This search looks for the pressure that brings the mean nearest-neighbour distance of Ni3B (Pnma) to 1.9825 Å, to within 0.0010 Å, using PBEsol in Quantum ESPRESSO 7.5. Runs are available at 0, 3, 6 and 12 GPa and at no other settings.

A first calculation at 0 GPa yields 2.0049 Å. So far the result is too high. Physics offers a guide here: pressure usually brings the atoms closer together. Following that hint, the next run uses 6 GPa and yields 1.9925 Å.

A straight line through the last two runs reaches the target at about 10.8 GPa. The nearest available setting is 12 GPa, which gives 1.9818 Å. That is within the tolerance, so the search ends there, after three runs.